# Which of the films with (100) faces that contain silicon has the wanted work function

Goal: a work function of 2.776 eV, to within 0.030 eV. The candidates are 10 films with (100) faces that contain silicon. PBE calculations in Quantum ESPRESSO 7.5 are run for one at a time. We start from earlier calculations. They give the following mean nearest-neighbour distance for the candidates.

```
candidate        crystal structure                    film  mean nearest-neighbour distance (Å)
TiPtSi2(100)                Pmn2_1                   6.1 Å                                 2.51
Co2NiSi6(100)                 Immm                   3.8 Å                                 2.30
WMoSi2Ge2(100)                   –  8 Å, Ge at the surface                                 2.59
LaIr2Si2(100)               I4/mmm                   6.2 Å                                 2.53
HfCoNiSi2(100)               I-4m2                   5.6 Å                                 2.34
TiSi2(100)                    Fddd                   4.8 Å                                 2.46
TiNbSi2Ge2(100)                 C2                   6.5 Å                                 2.59
BaSi(100)                     Cmcm                  10.1 Å                                 2.89
ZrVSi(100)                  P4/nmm                   9.2 Å                                 2.58
NiSi(100)                     Pnma                   7.8 Å                                 2.28
```

For films with (100) faces that contain silicon, earlier results help. When the mean nearest-neighbour distance is larger, the work function is mostly smaller. The choice follows this trend.

For ZrVSi(100), the first candidate, the calculation gives 3.888 eV. Too high. We move to a larger mean nearest-neighbour distance and pick BaSi(100) (2.89 Å). The result is 2.760 eV. Close enough. This is the crystal with a result near 2.776 eV, and no more candidates are needed.